Using LDA in CP2K, I search for the thickness of a film with (010) faces that gives Cd3HgTe4 (Cm) an electron affinity of 3.4 eV, with a tolerance of 0.1 eV. I took the structures from an earlier relaxation with PBEsol. Only the following settings can be used for a run: 4.6, 6.9, 9.2 and 11.5 Å.

I start at 6.9 Å, which gives 3.8 eV.

This is too high. To learn which way to move, I run a second point at 4.6 Å, which gives 3.4 eV.

With that, the target is met and no further runs are needed.